The aim was to find the share of P replaced by As at which the entropy at 298 K of Ca2PI (R-3m) reached 38.3 J/(K·mol of atoms), within 0.2 J/(K·mol of atoms). This was done with PET-OMAD-S calculations in UPET 0.3.1. The calculations were restricted to the settings 0, 33.3, 66.7 and 100 %, and no other values were accessible.

The first run, at 0 %, gave 37.1 J/(K·mol of atoms). Since the first run was at the limit of the range and gave too low a value, every remaining candidate lay on one side of it. The following run used 33.3 % and returned 38.2 J/(K·mol of atoms). This was within the tolerance, and the search ended there.